Which of the crystals that contain aluminium has the wanted cohesive energy

We seek, among 15 crystals that contain aluminium, a crystal whose cohesive energy is 3.313 eV/atom, to within 0.070 eV/atom. Candidates are calculated one after another with RPA@HF in VASP 6.6.1. The crystal structures had been relaxed beforehand with a different method, r2SCAN. The following table gives the known mean atomic mass of each candidate.

| candidate | mean atomic mass (u) |
|---|---|
| GaAlN2 (Pmc2_1) | 31 |
| Al3InAs4 (Pmm2) | 62 |
| ZnAlPSe (R3m) | 51 |
| AlInBP3 (Cm) | 41 |
| LiAlO2 (R3m) | 16 |
| AlP (P4_2/mnm) | 29 |
| BeAl2SiAs4 (I-42m) | 49 |
| Al3InP4 (Pmm2) | 40 |
| AlCuO2 (R-3m) | 31 |
| AlAgO2 (R-3m) | 42 |
| Al2In2As3P (Amm2) | 67 |
| AlP (wurtzite) | 29 |
| AlSbO3 (R3m) | 39 |
| AlAgS2 (P3m1) | 50 |
| ZnAlSbSe (R3m) | 73 |

Among crystals that contain aluminium, a higher mean atomic mass has in earlier results mostly gone together with a lower cohesive energy. The search draws on this tendency.

1. For AlSbO3, the first candidate, the calculation yields 4.704 eV/atom.
2. Since the value is too high, the next candidate should have a higher mean atomic mass. For ZnAlSbSe (73 u), the result is 2.837 eV/atom.
3. The straight line through the previous two results points to a mean atomic mass of about 64 u. The nearest candidate left is Al3InAs4, whose mean atomic mass is 62 u. The result is 3.327 eV/atom.

The result falls within the tolerance around the target. This crystal is therefore the one looked for, found after three runs.